The biaxial strain in the (001) plane at which HfTiMoN3 (Imm2) reaches the wanted mean nearest-neighbour distance

Our aim was to tune the biaxial strain in the (001) plane until the mean nearest-neighbour distance of HfTiMoN3 (Imm2) came within 0.0010 Å of 2.1465 Å. All runs were done in UPET 0.3.1 with PET-MAD-S 1.6. Our choice was restricted to the settings we could actually run, which were 0, +1, +2 and +3 %.

The run at 0 % comes out at 2.1394 Å.
Our current value is too low. From physics we expect that stretching a crystal usually moves its atoms apart. Following that, we chose +2 %, and it gave 2.1499 Å.
The linear estimate from the last two runs is about +1.4 %. We used +1 %, the nearest available setting, which gives 2.1443 Å.
So the search ends without a match. The results for the neighbouring settings +1 % and +2 % bracket 2.1465 Å, but both are outside the tolerance. We report +1 %, which is closest with 2.1443 Å. A straight-line estimate between the two gives about +1.4 %.